**Tuning the mean nearest-neighbour distance of NiPtSiGe (Pmn2_1) through the biaxial strain in the (100) plane**

The task is to find the biaxial strain in the (100) plane at which NiPtSiGe (Pmn2_1) has a mean nearest-neighbour distance of 2.3924 Å. A deviation of 0.0007 Å is allowed. Each run uses PBE in VASP. Only a fixed set of settings is available. These are 0, +0.8, +1.6 and +2.4 %.

The first setting tried is +0.8 %. It yields 2.3966 Å. Our value is too high. It is known that stretching a crystal usually moves its atoms apart. This points to 0 % as the next setting. With 0 %, the value is 2.3920 Å.

This value is close enough to the target. No further runs are needed. Interpolation gives a finer answer. Exactly 2.3924 Å would need about +0.070 %.